The search covers 11 crystals of space group P2/m, with the goal of a density of 18.3 g/cm³ within 0.2 g/cm³. One candidate at a time is calculated with EAM, run in LAMMPS. For all candidates, the mean atomic mass is known in advance, as shown below.

```
candidate	mean atomic mass (u)
Cu5Ag3	80.17
FeCo2Pd	70.03
Fe7Co5Ni2	57.35
Fe3CoNi8	58.00
Fe2Ni2PdPt	88.43
Co3Ni4Pt	75.83
Fe3CoPt8	148.93
Ni2Cu3Au3	112.37
WMo5	110.60
FeNi2Pt	92.08
ZrW2Mo	138.71
```

Among crystals of space group P2/m, a higher mean atomic mass has mostly gone together with a higher density in earlier results, and the search uses this as a guide. For Fe7Co5Ni2, the first candidate, the result is 8.3 g/cm³. Since the last result is too low, Fe3CoPt8 is chosen next for its higher mean atomic mass of 148.93 u. The calculation gives 18.2 g/cm³. Its result matches the target of 18.3 g/cm³ within the tolerance, so the search stops after two runs with this crystal.